### Finding the biaxial strain in the (100) plane that gave InB2N3 (Cmc2_1) a set density

The question was at which biaxial strain in the (100) plane the density of InB2N3 (Cmc2_1) came to 5.82 g/cm³, within 0.01 g/cm³. This was answered by PET-OMAD-S calculations in UPET. Only the settings -1.5, -0.75, 0, +0.75 and +1.5 % were available for runs.

First run at -1.5 %: 6.09 g/cm³. Since the value was too high and stretching a crystal usually lowers its density, the setting was moved to -0.75 %. That run gave 6.02 g/cm³.

A linear estimate placed the target at about +1.39 %. The run was made at +1.5 % instead, as the nearest possible setting, and gave 5.82 g/cm³. This result was close enough to the target of 5.82 g/cm³, within the tolerance, and the search was finished.